# Search over pressure for a chosen lattice parameter c of NaNbSb2O6 (P4mm)

Goal: find the pressure that brings the lattice parameter c of NaNbSb2O6 (P4mm) to 9.585 Å, give or take 0.010 Å. Method: PBE+D3(BJ), code: VASP. Only 0, 1, 2 and 4 GPa are available as settings for a run.

At 0 GPa the result is 9.686 Å. The value so far is too high. Since pressure usually shortens the lattice parameters, the next setting to try is 1 GPa, which gives 9.613 Å. Going further in the same direction, we run at 4 GPa and obtain 9.446 Å. With the target bracketed by the runs at 1 GPa and 4 GPa, 2 GPa is the natural next choice. It gives 9.550 Å. The search ends without a match. The target of 9.585 Å lies between the results for 1 GPa and 2 GPa, which are neighbouring settings, but neither result is within the tolerance. The closer one is 1 GPa, with 9.613 Å. A straight line between the two results reaches the target at about 1.4 GPa.

All runs from the steps above are gathered here in order of execution.

| pressure (GPa) | c (Å) |
|---|---|
| 0 | 9.686 |
| 1 | 9.613 |
| 4 | 9.446 |
| 2 | 9.550 |